**Searching among crystals that contain hydrogen for a crystal with a chosen band gap**

This search looks among 9 crystals that contain hydrogen for a band gap of 3.27 eV within 0.10 eV. Each candidate is calculated in turn with PBEsol in PySCF.

The mean atomic mass is already known for each candidate and is listed below.

```
candidate,structure,mean atomic mass (u)
ZrH2,fluorite,31
KNaPdH4,I-4m2,25
KLiH2O2,P-4m2,13
LaH2,fluorite,47
RbH,rock salt,43
MgH2,rutile,9
CaCdAsH,P4/mmm,57
KLiH2Se2,P-4m2,34
BaAlGeH,P3m1,59
```

Guiding the choice is a rule from earlier results for crystals that contain hydrogen: as mean atomic mass rises, band gap mostly falls. A first calculation on KLiH2Se2 yields 2.26 eV. Too low. Next is KNaPdH4, whose mean atomic mass of 25 u is lower, with a result of 2.25 eV. Against the rule of thumb, KNaPdH4 lands further from the target, which shows that mean atomic mass alone does not decide. The search continues. Since the result is too low, KLiH2O2 is chosen next for its lower mean atomic mass of 13 u, and it gives 3.27 eV. This crystal is the one that was looked for, and the search ends here.